Which thickness of a film with (110) faces gives the wanted ionisation energy for Li2BrCl (P4/mmm)

I want the thickness of a film with (110) faces at which the ionisation energy of Li2BrCl (P4/mmm) reaches 6.894 eV, within 0.006 eV. I calculate it with PBE in VASP. I have no settings other than 5.3, 10.7, 16 and 21.4 Å to work with.

I start at 5.3 Å. It gives 6.979 eV. I started at one end of the available settings and the value was too high. Every remaining setting lies on one side. With 16 Å the value is 6.878 eV. The target sits between the results at 5.3 Å and 16 Å. So I run 10.7 Å. Result: 6.895 eV. This result is within the tolerance, so no further runs are needed.